Choice of biaxial strain in the (001) plane for a target strain normal to the plane in SnPb4Te3S2 (C2/m)

Task: find the biaxial strain in the (001) plane that brings the strain normal to the plane of SnPb4Te3S2 (C2/m) to −0.686 % (tolerance 0.070 %). Method: PET-OMat-S, program: UPET. The calculations are restricted to the settings -1, -0.5, +0.5 and +1 %.

A first calculation at −0.5 % returns 0.365 %. The last result is too high, and a crystal that is stretched in a plane usually gets thinner across it. Accordingly, +1 % is tried next. It yields −0.690 %. This meets the target −0.686 % within the tolerance. The search ends, having taken two runs. The interpolated setting for exactly −0.686 % is about +0.994 %.